The search concerns 9 crystals of four elements, and the goal is a Debye temperature of 482.38 K, within 20.00 K. With PET-OMAD-S in UPET, the candidates are calculated one at a time. As a guide, the known mean atomic mass of each candidate is collected in the table that follows.

| candidate | structure | mean atomic mass (u) |
|---|---|---|
| AlIn4BP6 | P3m1 | 56.9 |
| GaInSbP3 | P3m1 | 66.5 |
| Si8Ge2SnC | C2 | 41.7 |
| Cs2InTlCl6 | P4/mmm | 79.8 |
| Mg4AlInB12 | Immm | 20.5 |
| Al3GaSb3P | Pm | 68.4 |
| Al2GaIn3N6 | P3m1 | 46.0 |
| Zr2NbC2N | P-3m1 | 52.2 |
| NbV3SiC3 | Immm | 38.7 |

Previous results for crystals of four elements indicate that a higher mean atomic mass mostly comes with a lower Debye temperature. Candidates are chosen with this in mind.

The first candidate is GaInSbP3, whose Debye temperature comes out at 206.28 K.

Being too low, the value points to a lower mean atomic mass. Accordingly, Al2GaIn3N6 (46.0 u) is calculated next, giving 480.38 K.

With this result inside the tolerance, the search among the crystals stops here.